# Finding the biaxial strain in the (010) plane that gives Al3GaO6 (Cm) a target density

For Al3GaO6 (Cm), I want the biaxial strain in the (010) plane that puts the density at 4.171 g/cm³, within 0.020 g/cm³. The runs use r2SCAN in the unnamed code. Only the settings 0, +1.5, +3 and +4.5 % can be calculated here.

The run at +3 % comes first and gives 4.038 g/cm³. The value so far is too low. Since stretching a crystal usually lowers its density, I moved to 0 %, which gave 4.227 g/cm³.

A linear estimate gives about +0.9 %. The nearest setting to that is +1.5 %, where the result is 4.133 g/cm³. None of the available settings gives a result within the tolerance. The target of 4.171 g/cm³ sits between the values for 0 % and +1.5 %, which are neighbours. Of the two, +1.5 % is closer, at 4.133 g/cm³. Drawing a straight line between them, I estimate the target at about +0.9 %.